Which biaxial strain in its plane gives WTe2 (single layer) the wanted film height

We search for the biaxial strain in its plane that brings the film height of WTe2 (single layer) to 4.25 Å, with a tolerance of 0.01 Å. Each run uses SevenNet-0 in SevenNet. The choice of settings is limited to -1.6, -0.8, 0, +0.8 and +1.6 %.

Starting at 0 % gives 4.21 Å. This is too low, and one run does not show which way to go. A second run at +1.6 % gives 4.14 Å. The linear estimate from the last two runs is about −0.91 %. We use the closest setting, −0.8 %, and get 4.25 Å. The value is close enough to the target, so the search ends after three runs.